# The ionisation energy of films that contain aluminium and the choice of one crystal to match a target

The exercise asked which of 14 films that contain aluminium had an ionisation energy of 5.911 eV, within 0.050 eV. The ionisation energy was calculated with PBE0@PBE in GPAW, one candidate at a time. Before these calculations, the crystal structures had been relaxed with PBEsol.

Each candidate's band gap had been calculated earlier. The values were as follows.

\begin{tabular}{lrrr}
\hline
candidate & crystal structure & film & band gap (eV) \\
\hline
Al2B3SbN6(11-20) & – & 9 Å, Sb at the surface & 4.965 \\
Al2GaIn3N6(010) & Cm & 10.0 Å & 2.475 \\
AlIn2Sb3(11-20) & P3m1 & 4.5 Å & 2.409 \\
InAlN2(11-20) & P3m1 & 6.6 Å & 2.873 \\
AlP(10-10) & wurtzite & 13.4 Å & 3.145 \\
Al2GaAs3(11-20) & P3m1 & 8.0 Å & 2.366 \\
AlN(001) & rock salt & 4.0 Å & 4.825 \\
AlInAsP(010) & Pm & 18.4 Å & 2.248 \\
Ga3AlN4(11-20) & P3m1 & 4.7 Å & 3.428 \\
Al2GaIn3As3P3(010) & Cm & 18.4 Å & 2.350 \\
Al2GaP2N(100) & Imm2 & 7.2 Å & 2.240 \\
AlIn2SbP2(010) & Imm2 & 8.5 Å & 1.863 \\
Al3In2As5(100) & Imm2 & 4.1 Å & 3.079 \\
AlGaO3(0001) & R-3 & 8.8 Å & 6.279 \\
\hline
\end{tabular}

The choice was guided by earlier results for films that contain aluminium: among them, a larger band gap mostly came with a higher ionisation energy.

Starting with AlGaO3(0001), we found an ionisation energy of 8.347 eV. The last value exceeded the target, so AlIn2SbP2(010), with its smaller band gap of 1.863 eV, was calculated next, giving 5.345 eV. The linear estimate from the last two runs was a band gap of about 2.696 eV. Among the crystals left, InAlN2(11-20), at 2.873 eV, was nearest, and its calculation gave 6.577 eV. Treating the last two results as lying on a straight line suggested a band gap of about 2.327 eV, so Al2GaIn3As3P3(010), with 2.350 eV, was calculated next, yielding 5.934 eV. With the value inside the tolerance around the target of 5.911 eV, this crystal was the answer, found after four runs.